The strain normal to the plane of Li2TaNbO6 (C2) and the biaxial strain in the (100) plane that delivers it

Our target is a strain normal to the plane of −0.041 % for Li2TaNbO6 (C2), within 0.002 %, and the setting to vary is the biaxial strain in the (100) plane. Each run is a PBEsol calculation in VASP. Any answer has to come from a short list, since runs are available at -1, -0.5, +0.5 and +1 % and nowhere in between.

At −0.5 %, the starting point, the result is 0.048 %. At this point the value is too high. It is well established that a crystal that is stretched in a plane usually gets thinner across it, so +0.5 % is the sensible next step. It gives −0.036 %. The direction was right but the step too short, so the next run goes further, to +1 %, and yields −0.042 %. This falls within the tolerance of the target, and the search ends after three runs.